Searching crystals that contain gallium for a target mean nearest-neighbour distance

Search over 12 crystals that contain gallium. Target mean nearest-neighbour distance: 2.48 Å within 0.03 Å. Each candidate is a separate PET-OMat-S calculation in UPET 0.3.1.

The mean atomic mass is already known for every candidate:

```
candidate,mean atomic mass (u)
GaIn2N3 (Cm),57
Al2Ga6In4Sb9As3 (Cm),94
AlGa3As3N (Pmm2),59
Sr2GaPN4 (P4mm),41
AlGaIn2Se4 (I222),80
SrAl3Ga (I-4m2),48
AlGa3In4N8 (P3m1),50
AlGaAsN (I2_12_12_1),46
Ga2BAs2P (Imm2),55
Mg2Sc2AlGaO8 (Pm),26
AlGaIn2As4 (Fmm2),78
Al2GaNi2Pt (Cmmm),73
```

Guide for this search: among crystals that contain gallium, those with a higher mean atomic mass mostly have a larger mean nearest-neighbour distance. This comes from earlier results.

Candidate 1 is AlGaAsN. The calculated mean nearest-neighbour distance is 2.09 Å. Too low. So the next pick has a higher mean atomic mass. AlGaIn2As4, with 78 u, gives 2.53 Å. The two latest results on a straight line point to a mean atomic mass near 74 u. Of the remaining crystals, Al2GaNi2Pt is closest, with 73 u. It gives 2.52 Å. A straight line through the last two results puts the target at a mean atomic mass of about 53 u. Ga2BAs2P comes nearest among those left, at 55 u. It gives 2.20 Å. The result is below the target. AlGa3As3N has a higher mean atomic mass (59 u) and is tried next. It gives 2.30 Å. No crystal found. Expected mean atomic mass: between 59 u and 73 u, going by the results and the rule used to guide the search. No candidate left to try lies in that interval. Best result was Al2GaNi2Pt, with 2.52 Å.